The biaxial strain in the (001) plane at which the density of Ge5Sn3C2 (Imm2) reaches 5.786 g/cm³, within 0.010 g/cm³, was determined from MACE-MPA-0 calculations performed with MACE. The search is limited to the values -3, -1.5, 0, +1.5 and +3 %, at which calculations can be performed.

The search was started at -1.5 %, where 5.846 g/cm³ was found. The value obtained so far was too high. Since stretching a crystal usually lowers its density, the search moved to +1.5 %, which gave 5.718 g/cm³. A straight line through the last two runs reaches the target at about -0.1 %. The nearest available setting, 0 %, gave 5.783 g/cm³. With this value, the target is reproduced within the tolerance, and the search was terminated.